### Selecting among crystals that contain yttrium by their density

The aim is to find, among 14 crystals that contain yttrium, a crystal whose density is 6.86 g/cm³ to within 0.20 g/cm³. Candidates were calculated one after another using PET-OMAD-S in UPET 0.3.1.

For every candidate, the mean atomic mass is known beforehand and given below.

```
candidate	structure	mean atomic mass (u)
LaYSn6	Fm-3m	118
YRu2P2	I4/mmm	71
Sr2YSbO6	Fm-3m	48
Y2Sc5N7	R-3m	36
YScAlGaN4	P2/m	36
YSc3Al2N6	P-3m1	30
YScAl2N4	P2/m	30
YInSb2N4	Pmm2	63
Y3ScAg4	Im-3m	93
Y2InN3	I4/mmm	56
YAl3N4	Cm	28
LaYPt4Si4	Cmmm	112
YIr2	cubic Laves	158
YSc2AlN4	P4/mmm	33
```

Within crystals that contain yttrium, the mean atomic mass and the density have mostly risen together in earlier results, those with a higher mean atomic mass having a higher density. The next candidate is chosen accordingly.

Starting with YInSb2N4, the result is 7.23 g/cm³. The next candidate is Y2InN3, selected for its lower mean atomic mass of 56 u, since the previous value was too high. Its result is 6.72 g/cm³. Since the value is within the tolerance, this crystal is identified as the one sought, and no further candidates need to be examined.